Among 12 crystals that contain selenium, we seek one with a band gap of 1.4 eV within 0.1 eV. The band gap is calculated for one candidate at a time with PBE in GPAW. All calculations were performed on structures previously relaxed at the PBEsol level. The mean atomic mass of each candidate, already known, is listed below.

```
candidate           mean atomic mass (u)
Pb4SeS3 (Imma)                    125.49
MnCdCu4Si2Se8 (Pm)                 69.34
Sn3TeSe2 (I4/mmm)                 106.95
Li3AuSe2 (Cmme)                    62.62
BiSb3Te4Se2 (Imm2)                124.26
Y3AgTeSeS3 (P-6)                   75.26
Zn3HgSe2S2 (Amm2)                  77.35
Cd6HgPbSe8 (Pm)                   107.13
TiSnSe4 (P222_1)                   80.41
CrPb2TeSe2 (P3m1)                 125.32
GeSe (rock salt)                   75.80
Zn3Te2Se (P3m1)                    88.39
```

For crystals that contain selenium, prior data suggest that the mean atomic mass and the band gap move in opposite directions: a higher mean atomic mass mostly coincides with a smaller band gap. This relation is used to guide the search.

We begin with Sn3TeSe2, for which the band gap comes out as 0.0 eV. The value lies below the target. The next candidate, Li3AuSe2, has a lower mean atomic mass of 62.62 u and gives 1.4 eV. After two runs, Li3AuSe2 is found to meet the target, with 1.4 eV.